Calculations with PBE in Quantum ESPRESSO 7.5 show at which pressure the lattice parameter a of HfN (rock salt) comes to 4.513 Å, within 0.005 Å. Only the settings 0, 5, 10 and 20 GPa are available for runs.

A first run at 0 GPa gives 4.543 Å. The current result is too high. Because pressure usually shortens the lattice parameters, the search turned to 5 GPa, which gave 4.516 Å. The result lies within the tolerance. No further runs are needed.